For HfTiMo2 (P2/m), we search for the pressure that gives a lattice parameter a of 2.906 Å within 0.002 Å, calculating each setting with PBE in CP2K. Keep in mind that calculations are available only at 0, 1.5, 3, 4.5 and 6 GPa, so the answer has to be one of these settings.

We start at 3 GPa and obtain 2.898 Å. So far the result is too low. Recall that pressure usually shortens the lattice parameters. Following that, we try 1.5 GPa next and obtain 2.907 Å. That is within the tolerance, which ends the search after two runs. The exact target of 2.906 Å would lie at about 1.67 GPa, according to an interpolation between the runs.